The task is to pick from 9 crystals of space group Amm2 one whose mean nearest-neighbour distance is 2.5470 Å, to within 0.0200 Å. I run PET-MAD-S 1.6 calculations in UPET 0.3.1 for one candidate after another. For every candidate the mean atomic mass is known beforehand:

```json
[
  {"candidate": "Ta2W3CN4", "mean atomic mass (u)": 98.15},
  {"candidate": "TaTlF8", "mean atomic mass (u)": 53.73},
  {"candidate": "GaIn3P4", "mean atomic mass (u)": 67.26},
  {"candidate": "Cs2Sn2Br3Cl3", "mean atomic mass (u)": 84.93},
  {"candidate": "Ag5PS4Cl2", "mean atomic mass (u)": 64.12},
  {"candidate": "Zn3CdTe4", "mean atomic mass (u)": 102.37},
  {"candidate": "AlIn3As4", "mean atomic mass (u)": 83.89},
  {"candidate": "LiGaS2", "mean atomic mass (u)": 35.20},
  {"candidate": "Mg2Cd2Te3Se", "mean atomic mass (u)": 91.90}
]
```

Among crystals of space group Amm2, a higher mean atomic mass has mostly gone with a larger mean nearest-neighbour distance in earlier results, and this guides my choice.

I start with Mg2Cd2Te3Se, whose mean nearest-neighbour distance comes out as 2.7180 Å.

Too high. I move to a lower mean atomic mass and choose AlIn3As4 (83.89 u), which gives 2.5488 Å.

The result is within the tolerance, so this is the crystal I wanted.